For BP (wurtzite), the volume per atom is to be brought to 12.185 Å³, within 0.030 Å³, by choice of biaxial strain in the (0001) plane. Each run is a calculation with PBE in VASP 6.6.1. Runs can be carried out at -1, 0, +1 and +2 % and at no other setting.

Starting at 0 % gives 11.744 Å³. The current result is too low. It is known that stretching a crystal usually gives it more volume. The search therefore moves to +2 %, which yields 12.196 Å³. The deviation from the target 12.185 Å³ is within the tolerance. The search ends here.